Runs with PBE in VASP are used to find the pressure at which the minimum direct gap of ZnO (wurtzite) equals 0.76 eV within 0.01 eV. Calculations are available only at the following settings: 0, 2, 4, 6 and 8 GPa.

At 0 GPa, the result is 0.72 eV. The opening run took the outermost setting and fell short of the target. This leaves a single direction open. Moving to 2 GPa gives 0.74 eV. A straight line through the last two runs reaches the target at about 4.0 GPa. The nearest available setting is 4 GPa, which gives 0.76 eV. With this value inside the tolerance, no further runs are needed.